This section searches for the pressure at which YSc2GaN4 (Cm) has a lattice parameter a of 10.26 Å, within 0.01 Å. The runs use PET-OMat-S+D3(BJ) in UPET 0.3.1. No values are stored for settings other than 0, 4, 8, 12 and 16 GPa.

At 4 GPa, the starting run gives 10.43 Å. So far the result is too high, and pressure usually shortens the lattice parameters. This points to 8 GPa as the next setting. It gives 10.37 Å.

By a linear estimate from the last two runs, the target lies at about 15.3 GPa. Running at 16 GPa, the nearest available setting, gives 10.26 Å. That result is close enough to 10.26 Å, and the search stops after three runs.